### Finding the biaxial strain in the (001) plane that gives RuWO4 (Cmmm) a chosen strain normal to the plane

This section looks for the biaxial strain in the (001) plane that gives RuWO4 (Cmmm) a strain normal to the plane of 3.14 %, allowing a tolerance of 0.30 %. The calculations were carried out with PBE in VASP 6.6.1. For this part of the report, the only settings that could be modelled were -2.4, -1.2, +1.2 and +2.4 %.

The search began with a run at -1.2 %, giving 1.57 %. It is known that a crystal that is stretched in a plane usually gets thinner across it. As the result up to this point was too low, this pointed towards -2.4 %, which gave 3.31 %. This lies close enough to the target of 3.14 %, and the search was therefore stopped after two runs. If the runs are interpolated, a value of exactly 3.14 % would occur at roughly -2.28 %.